A wanted minimum direct gap among crystals that contain tellurium: search notes

I go through 8 crystals that contain tellurium one by one, calculating the minimum direct gap with revPBE in Quantum ESPRESSO, until one is within 0.080 eV of 0.324 eV. Structure relaxation was done earlier, with PBEsol.

The mean atomic mass is already known for every candidate:

| candidate | structure | mean atomic mass (u) |
|---|---|---|
| CaMgTe2 | P3m1 | 80 |
| MgCd4Te3Se2 | I-4m2 | 101 |
| Mg6TeSeS4 | P3 | 40 |
| Pb2TeSe | R-3m | 155 |
| Cs2TeI3Cl3 | R3m | 98 |
| TlBiTe2 | R-3m | 167 |
| Pb6TeSe5 | P-6m2 | 147 |
| Pb2TeS | R-3m | 144 |

I go by a trend from earlier results for crystals that contain tellurium: the ones with a higher mean atomic mass mostly have a smaller minimum direct gap.

I begin with Pb6TeSe5 and get 0.893 eV. The result is too high. Next is TlBiTe2, with a mean atomic mass of 167 u, which is higher. It gives 0.295 eV. This is the crystal I was looking for, and the search ends after two runs.